Among 9 films with (110) faces, the aim is to find a crystal with a density of states near the Fermi level of 0.938 states/eV per atom, within 0.030 states/eV per atom. Each candidate is calculated in turn, using r2SCAN+D3(BJ) in the unnamed code. The table below lists the mean nearest-neighbour distance of each candidate, as known from earlier calculations.

```
candidate     crystal structure    film  mean nearest-neighbour distance (Å)
TaC(110)              rock salt  14.1 Å                               2.1744
AgSe(110)           zinc blende  10.5 Å                               2.5215
Zr3Si(110)               P4_2/n   7.7 Å                               2.7544
Zr4AgAu(110)             P4/mmm   9.2 Å                               2.9152
LiAg(110)             CsCl type   6.7 Å                               2.6321
TiAlCu2(110)            Heusler   6.3 Å                               2.5544
TiMoN(110)               I4_1md   7.4 Å                               1.9808
HfCd(110)                P4/nmm   4.3 Å                               2.9861
LiAl(110)                 Fd-3m  11.2 Å                               2.6923
```

For films with (110) faces, a larger mean nearest-neighbour distance has mostly been found together with a higher density of states near the Fermi level in earlier results. The search uses this to decide which candidate to calculate next. The first calculation, for TiAlCu2(110), yields 0.790 states/eV per atom. The result falls short of the target, so the search moves to LiAl(110), whose mean nearest-neighbour distance of 2.6923 Å is larger. It gives 0.220 states/eV per atom. Here the rule of thumb fails: LiAl(110) moves the result away from the target, showing that the mean nearest-neighbour distance alone does not determine it. The workflow continues with another candidate. With the last result too low, HfCd(110) is chosen next for its larger mean nearest-neighbour distance of 2.9861 Å. Its calculation gives 0.959 states/eV per atom. This crystal satisfies the target within the tolerance, which ends the search after three runs.